The question in this section is which of 9 crystals of space group I4/mmm that contain tin has a density of states near the Fermi level of 0.30 states/eV per atom, to within 0.02 states/eV per atom. The density of states near the Fermi level was calculated one candidate at a time with r2SCAN in GPAW.

For each candidate, the known mean atomic mass is shown in the table below.

\begin{tabular}{lr}
\hline
candidate & mean atomic mass (u) \\
\hline
Zn3Sn & 78.7 \\
Sn5Te4 & 122.7 \\
Zn2SnO3 & 49.6 \\
Ba3SnO4 & 74.3 \\
LaNi2Sn2 & 98.7 \\
VRh2Sn & 93.9 \\
NiAuSn & 124.8 \\
CuAgSn & 96.7 \\
Rh2IrSn & 129.2 \\
\hline
\end{tabular}

In earlier results for crystals of space group I4/mmm that contain tin, the mean atomic mass and the density of states near the Fermi level mostly rise together, with a higher mean atomic mass going with a higher density of states near the Fermi level, and this guided the choice. The first candidate is Ba3SnO4, and its density of states near the Fermi level comes out as 0.20 states/eV per atom. The result falls short of the target, so Zn3Sn was chosen for its higher mean atomic mass (78.7 u). It gives 0.32 states/eV per atom. This is within the tolerance, so this crystal is the one that was being looked for.